The task is to find, among 13 crystals that contain selenium, a crystal whose maximum zone-centre phonon frequency without LO shift is 363.74 cm⁻¹ within 10.00 cm⁻¹. Each candidate is calculated in turn with PBEsol, using the unnamed plane-wave code.

The table lists the candidates together with their mean atomic masses, which are already known.

| candidate | structure | mean atomic mass (u) |
|---|---|---|
| CdSnSe2 | P4/mmm | 97.3 |
| BaZrSeO2 | P4/mmm | 67.9 |
| AlCd2AgSe4 | I-42m | 84.4 |
| Ti2FeSe2S2 | C2/m | 53.4 |
| Zn3CdSe4 | Pmm2 | 78.1 |
| LaInSe3 | Pnma | 98.1 |
| SnSe | rock salt | 98.8 |
| PtSe | P4_2/mmc | 137.0 |
| AlGaCdSe4 | I-4 | 75.0 |
| Mg4As2Se | P-6m2 | 46.6 |
| Li2ZnSiSe2S2 | C2 | 41.2 |
| CdHg2SeS2 | Cmc2_1 | 109.4 |
| Cd2HgSe3 | P3m1 | 110.4 |

Among crystals that contain selenium, a higher mean atomic mass has mostly gone with a lower maximum zone-centre phonon frequency without LO shift in earlier results, and this guides which candidate to try. The first candidate is CdHg2SeS2, whose maximum zone-centre phonon frequency without LO shift comes out at 280.66 cm⁻¹. Too low, so a lower mean atomic mass is wanted. We take CdSnSe2 (97.3 u), which yields 127.62 cm⁻¹. Contrary to the rule of thumb, CdSnSe2 takes us further from the target. Clearly the mean atomic mass does not settle the matter alone, and we continue. Since the value is too low, we choose Mg4As2Se, with a lower mean atomic mass of 46.6 u, and obtain 425.70 cm⁻¹. The straight line through the last pair of results reaches the target at a mean atomic mass of about 57.1 u. We therefore take Ti2FeSe2S2, whose mean atomic mass is 53.4 u, and find 359.55 cm⁻¹. The answer is Ti2FeSe2S2, which gives 359.55 cm⁻¹. This took four runs.